I looked for the biaxial strain in its plane that brings the mean nearest-neighbour distance of NiPtO4 (single layer) to 1.9132 Å, within 0.0020 Å, using PBEsol in Quantum ESPRESSO and trying one setting after another. Bear in mind that the calculations can be set up at 0, +1, +2 and +4 % and at no other settings.

My starting point was 0 %, and the result there was 1.9038 Å. The value so far was too low, and since stretching a crystal usually moves its atoms apart, the next setting had to lie on the side that corrects this. I chose +1 %, which gave 1.9121 Å. Since this lies within the tolerance, the search was complete after two runs.